## Finding the pressure that gives GaIn5As6 (P-4m2) a chosen density

We want to find the pressure at which GaIn5As6 (P-4m2) has a density of 5.638 g/cm³, give or take 0.007 g/cm³. To do so, we run calculations with r2SCAN in VASP 6.6.1. It helps to keep in mind that the calculations cover just 0, 0.5, 1 and 1.5 GPa, and nothing beyond these settings.

The first run, at 0 GPa, gives 5.503 g/cm³.

It is known that pressure raises the density. Because the result obtained so far is too low, the next run uses 1 GPa, and it yields 5.593 g/cm³.

The last two points, joined by a straight line, suggest about 1.50 GPa. So the next run is at 1.5 GPa, the nearest setting, with a result of 5.635 g/cm³.

With this, the target of 5.638 g/cm³ is met within the tolerance, and no further runs are needed.